Goal of this workflow: an effective hole mass of 0.189 mₑ (within 0.007 mₑ) for Al2GaAsP2 (Cm), reached by adjusting the share of Al replaced by In. Each run is an r2SCAN calculation in VASP 6.6.1. Calculations are possible at 0, 25, 50, 75 and 100 %, and at no other settings.

To begin, we calculate at 25 %. The result is 0.266 mₑ. We are above the target, but one run does not give us a slope. At 0 %, the next run gives 0.287 mₑ. Wrong direction. On the other side, at 50 %, the run gives 0.235 mₑ. From the last two runs, a linear estimate lands at about 94 %. The closest setting we have is 100 %. There the value is 0.144 mₑ. Going by a straight line through the two latest results, the target should be at roughly 75 %. So we take 75 %, the nearest available, and obtain 0.193 mₑ. Since the value is within the tolerance, the workflow stops at this point.